Share of Si replaced by Ge needed for a given mean nearest-neighbour distance in SiO2 (P1)

This search looks for the share of Si replaced by Ge at which the mean nearest-neighbour distance of SiO2 (P1) comes to 1.7651 Å, to within 0.0070 Å. MACE-MPA-0 calculations, run in MACE. We can compute at 0, 25, 50, 75 and 100 %, and at no setting in between.

First run at 50 % gives 1.6639 Å. Below target. One run does not show which way to go, so 0 % is tried next: 1.6279 Å. Direction reversed. Run at 100 % returns 1.7630 Å. Done: 1.7630 Å at 100 %. Three runs in all.